We ask which of 10 crystals of space group Cm has a mean nearest-neighbour distance of 2.595 Å, within 0.006 Å. We compute the mean nearest-neighbour distance for one candidate at a time with Stillinger-Weber in LAMMPS.

The following table gives the known mean atomic mass for all candidates.

| candidate | mean atomic mass (u) |
|---|---|
| Cd4HgTe5 | 128.82 |
| Cd3Hg3SeS5 | 98.19 |
| Cd6Te2SeS3 | 92.07 |
| Cd4HgS5 | 81.05 |
| Hg10TeSe8S | 139.87 |
| Cd4Se3S | 89.83 |
| Cd4HgSe5 | 104.51 |
| Cd5Se2S3 | 81.62 |
| Cd3Hg2Te4S | 128.09 |
| Cd10Se9S | 93.34 |

In earlier results for crystals of space group Cm, a higher mean atomic mass usually accompanies a larger mean nearest-neighbour distance. Candidates are chosen with this in mind. Our first candidate, Cd5Se2S3, yields 2.545 Å. The value lies below the target, so we move to a higher mean atomic mass. Cd6Te2SeS3 has 92.07 u and gives 2.591 Å. Cd6Te2SeS3 meets the target with 2.591 Å. The search took two runs.